For SiC (zinc blende), the thickness of a hydrogen-capped film with (110) faces is sought at which an electron affinity of 3.33 eV is obtained, with a tolerance of 0.05 eV. All runs were carried out with RPBE+D3 in GPAW. All calculations were performed on structures previously relaxed with PBE. Runs are possible at 4.7, 7.8, 10.9 and 14 Å only, and no other settings were considered.

A first run at 7.8 Å gives 2.93 eV.

The result falls short of the target. The direction of change cannot be inferred from one run alone, so a second run is made at 14 Å. It gives 3.30 eV.

This is within the tolerance of the target, 3.33 eV, and the search was ended after two runs.